The task: find the strain along [0001] under uniaxial stress at which Al5GaN6 (P31m) has a mean nearest-neighbour distance of 1.893 Å, to within 0.001 Å. We compute with PBEsol in Quantum ESPRESSO 7.5. The set of possible settings consists of -4.5, -3, -1.5 and 0 % and nothing in between.

At 0 %, the first calculation yields 1.896 Å. We know that stretching a crystal usually moves its atoms apart. With the current value too high, this points to -1.5 %, which yields 1.893 Å. The result meets the target 1.893 Å within the tolerance, and we stop here after two runs.